## Which pressure gives TaVO5 (I4mm) the wanted lattice parameter c

The lattice parameter c of TaVO5 (I4mm) is to be brought to 8.684 Å (tolerance 0.100 Å) by varying the pressure. Each run uses PBEsol in Quantum ESPRESSO 7.5. Runs can be set up at 0, 5, 10 and 20 GPa. Intermediate settings are not possible.

Initial setting 0 GPa. Result: 9.154 Å. So far the value is too high. The next run uses 10 GPa, chosen because pressure usually shortens the lattice parameters. It gives 8.680 Å. That meets the target 8.684 Å within tolerance. Search stopped after two runs.